So, for Ga2O3 (R-3c): which biaxial strain in the (11-20) plane brings its mean nearest-neighbour distance to 1.9409 Å, to within 0.0009 Å? We'll work it out with PET-OMat-S, using UPET. We can only run it at -1.5, -1, -0.5 and 0 %, so those are the settings to pick from.

Our first run is at -1.5 %, and it comes out at 1.9351 Å. So far the result is too low. The physics helps here: stretching a crystal usually moves its atoms apart. Following that, we pick -1 %, which comes out at 1.9414 Å.

That lands inside the tolerance around the target of 1.9409 Å, so we stop. For the record, interpolation between the runs puts exactly 1.9409 Å at about -1.040 %.